**Finding the biaxial strain in the (001) plane that gives Cd3Te2Se (C2) a chosen volume per atom**

At what biaxial strain in the (001) plane is the volume per atom of Cd3Te2Se (C2) equal to 28.1 Å³, within 0.1 Å³? PBEsol calculations in the unnamed plane-wave code give the answer. The search is limited to -1.5, 0, +1.5 and +3 %, as runs at other settings are not possible.

The search starts at 0 %, with a result of 28.5 Å³.

So far the result is too high. Because stretching a crystal usually gives it more volume, the search moves to −1.5 %, which gives 28.1 Å³. This meets the target of 28.1 Å³ within the tolerance, and the search ends after two runs.